The question addressed here is at which biaxial strain in its plane the band gap of ZnCdCl4 (single layer) comes to 5.213 eV, allowing a deviation of 0.009 eV. Calculations with HSE06@PBE, run in GPAW 26.7.0, are used to answer it. The geometries come from an earlier relaxation with PBE and were kept as they were for the present calculations. Runs can be carried out at 0, +1, +2 and +3 % and at no other settings.

The initial run is made at 0 % and gives 5.395 eV. The search began at one end of the settings, where the result turned out too high. Only one direction was left open after that, and the following run, at +1 %, gave 5.348 eV.

Drawing a straight line through the two most recent results puts the target at about +3.9 %. The closest setting that can be used is +3 %, which gives 5.207 eV. As this lies within the tolerance of the target, the search ended at this point.